## Strain along [110] under uniaxial stress needed for a given minimum direct gap in HfZnCu2S4 (I-4)

The minimum direct gap of HfZnCu2S4 (I-4) is to be brought to 1.54 eV, within 0.01 eV, by varying the strain along [110] under uniaxial stress. Each run is a PBEsol calculation in VASP. The accessible settings are limited to -1, 0, +1 and +2 %.

The search starts at 0 %, which gives 1.59 eV. The value is above the target, but one run cannot show the direction. At +1 % the result is 1.60 eV. The step went in the wrong direction. A run on the other side, at -1 %, yields 1.54 eV. The target 1.54 eV is met within the tolerance, and the search ends.